I looked for the pressure that brings the phonon-limited resistivity at 300 K of ZnCu (CsCl type) to 3.24 μΩ cm, within 0.06 μΩ cm, using PBEsol in the unnamed code. The calculations can only be done at 0, 4, 8 and 12 GPa. Any answer has to come from that set.

First run: 8 GPa, giving 3.55 μΩ cm. That's too high, and from one run there's no telling which way to go, so the second run is at 0 GPa. It gives 4.41 μΩ cm. A straight-line fit to the last two runs points to about 10.9 GPa. The nearest setting is 12 GPa, with a result of 3.27 μΩ cm. That sits within the tolerance of the target, so no further runs are needed. Total: three runs.